## Finding the biaxial strain in the (100) plane that gives Mg2AlCuSe4 (I-42m) a chosen density

We want to find the biaxial strain in the (100) plane at which Mg2AlCuSe4 (I-42m) has a density of 4.006 g/cm³, give or take 0.008 g/cm³. To do so, we run calculations with PBEsol in GPAW. Only the following settings can be computed: -3, -1.5, 0, +1.5 and +3 %.

The first run, at +1.5 %, gives 3.953 g/cm³. The value so far is too low. Since stretching a crystal usually lowers its density, the next setting to try is −1.5 %, on the side this points to. It gives 4.028 g/cm³. If the result changed in a straight line, the target would lie at about −0.6 %. The run at 0 %, the nearest available setting, gives 3.987 g/cm³. The target of 4.006 g/cm³ falls in the gap between two neighbouring settings, −1.5 % and 0 %. Both results stay outside the tolerance, so no setting qualifies. The best available is 0 %, giving 3.987 g/cm³, while a straight-line estimate between the two points to about −0.7 %.